Which share of Ge replaced by Ga gives NiPdGe2 (P2_1/m) the wanted lattice parameter c

I looked for the share of Ge replaced by Ga at which the lattice parameter c of NiPdGe2 (P2_1/m) comes to 6.08 Å, within 0.01 Å, using r2SCAN in the unnamed code. Settings other than 0, 6.25, 12.5 and 25 % cannot be run.

At 0 %, the first run gives 6.05 Å. With the first run at the limit of the range giving a value that was too low, every remaining setting lies on one side of it. Next in line was 12.5 %, which gave 6.08 Å. This meets the target of 6.08 Å within the tolerance, and the search stops after two runs.